# Mean nearest-neighbour distance of Pt (fcc) as a function of thickness of a film with (110) faces

EAM calculations in LAMMPS 22 Jul 2025 locate the thickness of a film with (110) faces that gives Pt (fcc) a mean nearest-neighbour distance of 2.4665 Å, within 0.0100 Å. The available runs cover 4.2, 9.7, 15.2 and 20.8 Å and no settings in between.

We start at 20.8 Å and obtain 2.6994 Å. The search opens at the extreme end of the range, and the result there is too high. That leaves settings on one side only. We run 15.2 Å next and obtain 2.6734 Å.

We need to go further in the same direction and run 4.2 Å, which returns 2.4709 Å. This lies within the tolerance around the target of 2.4665 Å, so the search stops after three runs.